**Locating a target volume per atom among crystals of three elements**

Which of 14 crystals of three elements has a volume per atom of 12.43 Å³, within 0.50 Å³, was determined by calculating the volume per atom of the candidates one by one with SevenNet-0 in SevenNet 0.13.0.

For each candidate, the mean atomic mass is already known and is given in the table below.

```
candidate	structure	mean atomic mass (u)
ZrHfSe4	P-4m2	97.60
GaB3P4	P-43m	28.26
Hf4Ta2In5	C2/c	150.00
Al3InO6	Cm	29.18
ZnCuO2	F-43m	40.23
NbMnRu2	Heusler	87.50
Al2GaNi2	P3m1	48.21
Y5Mo2O12	C2/m	43.60
Zr4HfSe10	I4/m	88.87
Co7Rh3Ru2	P321	76.95
SiGe2Sn	P3m1	73.01
Zn3CdO4	Cm	46.57
HfSn3O6	P4/mmm	63.06
Cs2PtBr6	Fm-3m	104.48
```

Candidates were selected with the help of earlier results for crystals of three elements, which show that a higher mean atomic mass mostly coincides with a larger volume per atom. Initially, Al2GaNi2 was calculated, and its volume per atom was found to be 13.86 Å³. The result lay above the target. Accordingly, a candidate with a lower mean atomic mass was selected, namely ZnCuO2 (40.23 u), which gave 12.05 Å³. Since this result lies within the tolerance, the search was concluded with this crystal.